The task was to find the share of S replaced by Te that brought the density of WSeS (Pm) to 8.61 g/cm³, within 0.04 g/cm³. Calculations were done with r2SCAN+rVV10 in VASP 6.6.1. The available runs covered 0, 25, 50, 75 and 100 % and no other settings.

A first run at 50 % gave 8.91 g/cm³. The value was above the target, and the direction was not yet known, so we tried 75 % next. This gave 9.05 g/cm³. Reversing direction, we ran at 25 %, with a result of 8.59 g/cm³. This met the target of 8.61 g/cm³ within the tolerance after three runs in total.